Which of 13 crystals that contain tin has a Young's modulus of 47.83 GPa, within 7.00 GPa? To answer this, the candidates are calculated one at a time with PET-MAD-S 1.6 in UPET 0.3.1. Below, the volume per atom of each candidate is given. All values stem from earlier calculations.

```
candidate             structure  volume per atom (Å³)
GeSnO3         cubic perovskite                12.944
CaLa3Sn2                  P-3m1                31.486
Si4GeSn                    C222                22.815
Si5Ge2Sn2C                 Imm2                20.902
K2SnI6                    Fm-3m                42.594
Si12Ge3Sn                    Cm                21.418
Ti5SnN6                    C2/m                10.081
Sn2Sb2Te5                   P-1                34.278
Si6GeSn                      Cm                22.112
Ti3Sn                Cu3Au type                17.974
Si4Ge5Sn3                  P3m1                24.835
CuAu3Sn4                  P-3m1                21.848
Be2SiSnSb2As2                P1                23.248
```

The choice is guided by earlier results. For crystals that contain tin, those with a larger volume per atom mostly show a lower Young's modulus. The first candidate is Be2SiSnSb2As2. Its Young's modulus comes out as 101.37 GPa. The result is too high. The next candidate is Si4Ge5Sn3, with a larger volume per atom of 24.835 Å³. It gives 89.46 GPa. Since this is too high, CaLa3Sn2 is chosen next. Its volume per atom, 31.486 Å³, is larger. It gives 52.43 GPa. The value is close enough to 47.83 GPa. This crystal is therefore the answer.